**Choosing the pressure for a wanted lattice parameter a of BaMoO3 (cubic perovskite)**

Question: at which pressure does the lattice parameter a of BaMoO3 (cubic perovskite) reach 4.0035 Å, within 0.0020 Å? Calculations with r2SCAN in VASP 6.6.1 answer it. Calculations can be done at 0, 2, 4 and 6 GPa and at no other settings.

First run at 0 GPa: 4.0421 Å.

The value so far is too high. Since pressure usually shortens the lattice parameters, the next run uses 4 GPa, which gives 4.0155 Å.

A straight line through the two latest runs hits the target at about 5.8 GPa. At 6 GPa, the nearest available setting, the result is 4.0031 Å.

The result is within tolerance, which ends the search after three runs.